Aim: to find which of 12 crystals of space group I-4m2 has a band gap of 2.23 eV, within 0.09 eV. The band gap is calculated with LDA (VWN) in FLEUR, one candidate at a time. Before these calculations, all structures were relaxed with PBEsol. The candidates with their known mean atomic mass are as follows.

| candidate | mean atomic mass (u) |
|---|---|
| RbMg2AsSe | 58 |
| GaIn2SbAs2 | 95 |
| ZnPb2SeS2 | 104 |
| MgZn2Se3 | 65 |
| HfVCoSi2 | 69 |
| ZrHfO4 | 56 |
| AlIn2AsP2 | 66 |
| Cd3Hg2Se5 | 113 |
| Al2InP3 | 44 |
| Al2GaP3 | 36 |
| ZrTiO4 | 34 |
| ScAl2N3 | 23 |

For crystals of space group I-4m2, previous results show that the band gap is mostly smaller where the mean atomic mass is higher. The next candidate is chosen with this in mind. The search starts with Al2InP3, which gives 1.45 eV. Too low. Moving to a lower mean atomic mass, the search takes ScAl2N3, whose mean atomic mass is 23 u, and obtains 2.35 eV. On a linear estimate the target corresponds to a mean atomic mass of about 26 u. Among those left, ZrTiO4 lies closest with 34 u. Its result is 2.19 eV. This is the crystal that was sought, and the search ends.